The aim is to find, among 11 arsenic-doped crystals that contain selenium, a crystal whose substitution energy is 1.93 eV to within 0.06 eV. The substitution energy was computed with PET-OMat-S+D3(BJ) in UPET, one candidate at a time.

For each candidate, the change in volume per atom is already known from earlier calculations, as listed below.

| candidate | crystal structure | defect | change in volume (%) |
|---|---|---|---|
| Ga3InSe3S | P3m1 | As-doped, cell of 32 atoms | −0.3 |
| BiSbTeSe2 | R3m | As-doped, cell of 35 atoms | −1.7 |
| Ga4SeS3 | P3m1 | As-doped, −2.4% biaxial strain in the (0001) plane, cell of 32 atoms | −0.1 |
| HfSn3Se6S2 | P3m1 | As-doped, cell of 36 atoms | −1.0 |
| ZrHf2Se4S2 | P3m1 | As-doped, cell of 36 atoms | −0.4 |
| WMo3Se3S5 | Pm | As-doped, cell of 24 atoms | −0.8 |
| ZrHfSe2S2 | P-3m1 | As-doped, cell of 24 atoms | −0.2 |
| Ga2SeS | P6_3mc | As-doped, −1.5% biaxial strain in the (0001) plane, cell of 32 atoms | −0.2 |
| Hf3SeS5 | P3m1 | As-doped, cell of 36 atoms | 0.3 |
| SrSe | rock salt | As-doped, cell of 32 atoms | 0.8 |
| W3MoSe4S4 | P3m1 | As-doped, cell of 36 atoms | 0.2 |

In earlier results for arsenic-doped crystals that contain selenium, the change in volume per atom and the substitution energy mostly rise together, so that a larger change in volume per atom goes with a higher substitution energy. We use this to pick candidates. We started with As-doped Ga4SeS3, which gives 1.56 eV. This is too low, so the next candidate should have a larger change in volume per atom. We chose As-doped Hf3SeS5, with a change in volume per atom of 0.3 %, which gives 2.82 eV. This is above the target, so we turned to As-doped W3MoSe4S4, whose change in volume per atom of 0.2 % is smaller. Its result is 1.70 eV. The search did not yield a suitable crystal for the target of 1.93 eV. Based on the values obtained and the rule used to choose candidates, such a crystal should have a change in volume per atom between 0.2 % and 0.3 %. There is no untried candidate in this range. The nearest value was that of As-doped W3MoSe4S4, 1.70 eV.